**Searching crystals of space group I4_1/a that contain oxygen for a specified exciton binding energy**

The task is to find which of 13 crystals of space group I4_1/a that contain oxygen has an exciton binding energy of 1.416 eV, within 0.060 eV. The exciton binding energy is calculated for one candidate at a time with HSE06+BSE in VASP. Before these calculations, all structures were relaxed with r2SCAN. The table below lists the refractive index at 589 nm with excitons of each candidate, taken from earlier calculations.

| candidate | refractive index at 589 nm, with excitons |
|---|---|
| ScVO4 | 2.4 |
| CaMoO4 | 2.1 |
| BaWO4 | 1.9 |
| YVO4 | 2.2 |
| ScNbO4 | 2.4 |
| SrMoO4 | 2.0 |
| SrWO4 | 1.9 |
| ZrGeO4 | 2.2 |
| BaMoO4 | 1.9 |
| MoPbO4 | 2.5 |
| HfGeO4 | 2.1 |
| CaWO4 | 2.0 |
| YNbO4 | 2.2 |

Earlier results for crystals of space group I4_1/a that contain oxygen show that those with a higher refractive index at 589 nm with excitons mostly have a smaller exciton binding energy. This guides the choice of candidates. For the first candidate, BaMoO4, the exciton binding energy comes out as 2.031 eV. With the value too high, the next choice is CaMoO4, whose refractive index at 589 nm with excitons of 2.1 is higher. The calculation gives 1.383 eV. The result agrees with the target of 1.416 eV within the tolerance, and this crystal is therefore the one that was sought.